### Screening crystals that contain hafnium by elastic constant C12

Among 15 crystals that contain hafnium, we want one whose elastic constant C12 is 116.59 GPa, within 4.00 GPa. The elastic constant C12 is calculated for each candidate in turn, with PET-OMAD-S in UPET 0.3.1. Here is the formation energy of each candidate, taken from earlier calculations:

```
candidate	formation energy (eV/atom)
HfMoCN (P-3m1)	-0.5958
ZrHfNb2N4 (P-6m2)	-1.6277
Zr2HfNbN4 (P-6m2)	-1.7816
HfTi2TaN4 (P3m1)	-1.7403
ZrHfN2 (P-6m2)	-1.9269
HfWSiC (R3m)	-0.3787
Hf3Cu4As2 (P-62m)	-0.5217
HfTa3C4 (Pm-3m)	-0.7920
HfTaC2 (P4/nmm)	-0.8790
Hf2NbCN2 (P3m1)	-1.4974
HfTiNb2C2N2 (P3m1)	-1.1673
Hf3CN2 (I4/mmm)	-1.6860
HfInPd2 (Heusler)	-0.7170
Zr2HfCN2 (I4/mmm)	-1.6862
SrHfC3N6 (R3)	-0.7107
```

Earlier results for crystals that contain hafnium show that a higher formation energy mostly goes with a lower elastic constant C12. We use that to guide the choice.

First up is HfTiNb2C2N2, with an elastic constant C12 of 173.86 GPa. The result is above target, so a higher formation energy is called for. Hf3Cu4As2 has -0.5217 eV/atom and comes out at 97.50 GPa. A straight line through the last two results puts the target at a formation energy of about -0.6831 eV/atom. Of the crystals left, SrHfC3N6 comes nearest, at -0.7107 eV/atom, and it gives 29.06 GPa. Against the rule of thumb, SrHfC3N6 ends up further from the target. Formation energy is only part of the picture, so the search goes on. Since the value is too low, we try HfTaC2, which has a lower formation energy of -0.8790 eV/atom. Result: 221.85 GPa. Linear estimate from the last two results: a formation energy of about -0.7871 eV/atom. Among the candidates left, HfTa3C4 is closest (-0.7920 eV/atom) and gives 117.97 GPa. This crystal fits the requirement, which wraps up the search after five runs.